We search for the biaxial strain in the (001) plane that brings the density of Al2GaAs3 (I-4m2) to 4.266 g/cm³, allowing 0.007 g/cm³, using GFN1-xTB in tblite. Runs are possible only at -2, -1, 0, +1 and +2 %, so the answer is limited to these settings.

Starting from -1 %, the calculation returns 4.334 g/cm³. So far the result is too high. It is known that stretching a crystal usually lowers its density. This points to 0 % as the next setting, which yields 4.298 g/cm³. The straight line through the last two results meets the target at roughly +0.9 %. Running at the nearest setting, +1 %, gives 4.265 g/cm³. The result is close enough to 4.266 g/cm³, and no further runs are needed.